Finding the pressure at which InAgSi2O6 (I-42m) attains a target density

Calculations with VASP at the r2SCAN level were used to find the pressure for which the density of InAgSi2O6 (I-42m) lies within 0.01 g/cm³ of 7.09 g/cm³. I could run the calculations only at the following settings: 0, 4, 8 and 12 GPa.

At 0 GPa, the first calculation yielded 6.79 g/cm³. The last result was too low, and because pressure raises the density, the following run used 4 GPa. It returned 6.89 g/cm³.

A linear estimate from the last two results puts the target near 12.0 GPa. I used the closest available setting, 12 GPa, which gave 7.09 g/cm³. This falls within the tolerance, and the search was complete.

For reference, every run mentioned in this article appears in the table below, in the sequence in which it was made.

| pressure (GPa) | density (g/cm³) |
|---|---|
| 0 | 6.79 |
| 4 | 6.89 |
| 12 | 7.09 |